We determine, through calculations with MACE-MPA-0 in MACE, the biaxial strain in the (110) plane at which the volume per atom of KTi2PC (P4mm) equals 20.737 Å³ within 0.040 Å³. Because the runs could be performed only at -2.25, -1.5, -0.75 and 0 %, the search for the wanted value is restricted to these settings.

The search opens with a run at −0.75 %, which gives 21.238 Å³. The value so far was too high. Because stretching a crystal usually gives it more volume, the next run used −2.25 %, which gave 20.717 Å³. That is close enough to the target of 20.737 Å³, and the search is complete after two runs. Between the calculated points, a value of exactly 20.737 Å³ would correspond to about −2.192 %.